For HfSn2 (P6_222), the task is to tune the biaxial strain in the (0001) plane until the density is 9.92 g/cm³, within 0.03 g/cm³. Each setting is calculated with r2SCAN in VASP 6.6.1. We can run the calculation at -1.2, 0, +1.2 and +2.4 %, but not at settings between these values.

A first run at 0 % yields 10.35 g/cm³. Our current value was too high. Physics helps here: stretching a crystal usually lowers its density. That fixes the side of the next setting, +2.4 %, and the run there gave 9.94 g/cm³. That meets the target of 9.92 g/cm³ within the tolerance, which ends the search after two runs.